Target: a mean nearest-neighbour distance of 3.1229 Å for KSnI3 (cubic perovskite), within 0.0100 Å. Parameter: pressure. Method: r2SCAN in GPAW. Only the settings 0, 2, 4, 6 and 8 GPa can be run.

Run 1 at 0 GPa gives 3.3653 Å. Pressure usually brings the atoms closer together, and the value so far is too high. The next run accordingly uses 2 GPa and yields 3.2562 Å. The linear estimate is 4.4 GPa. The next run is therefore at 4 GPa, and it gives 3.1847 Å. A linear estimate from the last two points puts the target near 5.7 GPa. The run at 6 GPa, the closest available setting, gives 3.1293 Å. The result is within the tolerance, so no further runs are needed. Total: four runs.